## Finding a target formation energy among crystals that contain titanium

Which of the 9 crystals that contain titanium reaches a formation energy of −0.56 eV/atom, within 0.08 eV/atom? The candidates are calculated in turn with PET-OMAD-S, using UPET 0.3.1.

The table below lists the mean nearest-neighbour distance of every candidate, taken from earlier calculations.

<table>
<tr><th>candidate</th><th>structure</th><th>mean nearest-neighbour distance (Å)</th></tr>
<tr><td>Ti3WSi8</td><td>Amm2</td><td>2.48</td></tr>
<tr><td>TiVRe</td><td>Imma</td><td>2.65</td></tr>
<tr><td>Hf2TiNbN4</td><td>Pmn2_1</td><td>2.17</td></tr>
<tr><td>Hf2TiN3</td><td>C2/c</td><td>2.18</td></tr>
<tr><td>Ti6C5N</td><td>C2/m</td><td>2.14</td></tr>
<tr><td>Ti3Nb</td><td>Cu3Au type</td><td>2.88</td></tr>
<tr><td>Ti7TaSi8</td><td>Pmmm</td><td>2.60</td></tr>
<tr><td>Zr2Ti4NbN7</td><td>R-3m</td><td>2.15</td></tr>
<tr><td>TiAl3WSn</td><td>Fdd2</td><td>2.67</td></tr>
</table>

For crystals that contain titanium, earlier results indicate that a larger mean nearest-neighbour distance mostly goes with a higher formation energy, and the choice of candidates is guided by this. The search opens with Hf2TiNbN4. Its formation energy is −1.75 eV/atom. The value is below the target, which points to a larger mean nearest-neighbour distance. Accordingly, Ti7TaSi8 (mean nearest-neighbour distance 2.60 Å) is calculated and gives −0.58 eV/atom. This agrees with the target of −0.56 eV/atom within the tolerance, which identifies the crystal sought after two runs.